For Fe2Ni2Pt (Cm), which biaxial strain in the (001) plane gives a volume per atom of 12.64 Å³? Within 0.02 Å³ is close enough. Calculations with MACE-MPA-0 in MACE will tell. Bear in mind that the runs are limited to -1.5, 0, +1.5 and +3 %.

To begin, we take 0 %. This yields 12.52 Å³.

The current value is too low. It is known that stretching a crystal usually gives it more volume. This points towards +1.5 %, which gives 12.64 Å³. That is close enough to 12.64 Å³. The search stops after two runs.